The aim is to find, among 14 crystals of space group I-4, one whose maximum zone-centre phonon frequency without LO shift is 477.4 cm⁻¹ within 20.0 cm⁻¹. Candidates are done one at a time, with PET-OMAD-S in UPET.

The candidates and their bulk moduli from earlier calculations are listed in the table.

```
candidate,bulk modulus (GPa)
LiIn2CuS4,53.58
VInHg2As4,61.42
GaIn2BAs4,69.08
Tl2CdTe4,24.79
ZnCuAgSiS4,80.21
In2CdTe4,24.74
Ga2CdS4,39.83
Si9Sn,80.93
MgAg2SnS4,57.18
MgGa2GeN4,167.47
Zn2SiSnBi4,42.53
Ga2CdTe4,29.19
ZrZnCu2Se4,66.92
Ga2HgS4,38.73
```

For crystals of space group I-4, earlier results link bulk modulus and maximum zone-centre phonon frequency without LO shift. A higher bulk modulus usually comes with a higher maximum zone-centre phonon frequency without LO shift. The next candidate is chosen on this basis. ZrZnCu2Se4 goes first and gives 261.2 cm⁻¹. The value is too low. So the next pick is ZnCuAgSiS4, whose bulk modulus is higher, at 80.21 GPa. It gives 488.2 cm⁻¹. This is the crystal sought. The search took two runs.